Finding a crystal with a target maximum zone-centre phonon frequency without LO shift among crystals that contain potassium

Which of 13 crystals that contain potassium has a maximum zone-centre phonon frequency without LO shift of 1171.95 cm⁻¹, within 100.00 cm⁻¹? We answer this by calculating the maximum zone-centre phonon frequency without LO shift with PBE+D3(BJ) in VASP, one candidate after the other. The table below lists the mean nearest-neighbour distance of every candidate, as known from earlier calculations.

| candidate | mean nearest-neighbour distance (Å) |
|---|---|
| K3BrCl2 (P-3m1) | 3.26 |
| KNbSb2O6 (P4mm) | 2.09 |
| KLiH2O2 (C2) | 1.39 |
| K3HI2 (P4/mmm) | 3.09 |
| RbKCl2 (P4/mmm) | 3.22 |
| KInSn (half-Heusler) | 3.18 |
| KNbCl6 (F-43m) | 2.50 |
| KH (rock salt) | 2.79 |
| KCuH2O2 (C2) | 1.40 |
| KBr (CsCl type) | 3.42 |
| KNaF2 (R-3m) | 2.45 |
| KH2N (P4_2/ncm) | 1.48 |
| K2CaH2Cl2 (P4/mmm) | 2.62 |

The search is guided by a trend seen in earlier results for crystals that contain potassium. Those with a larger mean nearest-neighbour distance mostly have a lower maximum zone-centre phonon frequency without LO shift.

1. Our first calculation, for KCuH2O2, gives a maximum zone-centre phonon frequency without LO shift of 3558.69 cm⁻¹.
2. The target lies below this result, so the search continues with K2CaH2Cl2, which has a larger mean nearest-neighbour distance of 2.62 Å. It yields 1207.90 cm⁻¹.

Its result is within the tolerance, so the search stops here with this crystal as the answer.